I looked for the strain along [100] under uniaxial stress at which Al2SbAs (P-4m2) has a mean nearest-neighbour distance of 2.5271 Å, allowing 0.0009 Å either way, and used PBEsol in GPAW 26.7.0 for every run. Runs can be done at -3, -2, -1 and 0 % and at no other setting.

The search began at 0 %, with a result of 2.5328 Å.

The value so far is too high. Since stretching a crystal usually moves its atoms apart, I moved to -1 %, which gave 2.5268 Å.

Since this lies within the tolerance, no further runs were needed. The search took two runs in total.